LiCuO2 (C2/m) and pressure: a step-by-step search for a wanted volume per atom

This search asks which pressure gives LiCuO2 (C2/m) a volume per atom of 8.0 Å³, with a tolerance of 0.1 Å³. The answer comes from a series of calculations with PET-OMAD-S+D3(BJ) in UPET. Only 0, 2.5, 5 and 10 GPa are available as settings for the runs, and any answer must be chosen from among them.

Our first calculation, at 2.5 GPa, yields 8.6 Å³.

Since the result so far is too high and since pressure lowers the volume per atom, the sensible next step is 10 GPa. Running it gives 8.0 Å³.

This is close enough to 8.0 Å³ to count as a match, so no further runs are needed. In total we made two runs.